# Thickness of a film with (110) faces as a control on the mean nearest-neighbour distance of ZnO (zinc blende)

We search for the thickness of a film with (110) faces that brings the mean nearest-neighbour distance of ZnO (zinc blende) to 1.915 Å within 0.002 Å, using PBEsol in GPAW 26.7.0. Runs are available at 6.4, 8.1, 9.7 and 11.3 Å and at no other setting.

At 9.7 Å, the first calculation yields 1.921 Å.

Too high so far. Lacking a direction from a single run, we calculate at 6.4 Å and obtain 1.899 Å.

The runs at 6.4 Å and 9.7 Å enclose the target. We choose 8.1 Å in between and obtain 1.916 Å.

This is within the tolerance, so the search ends.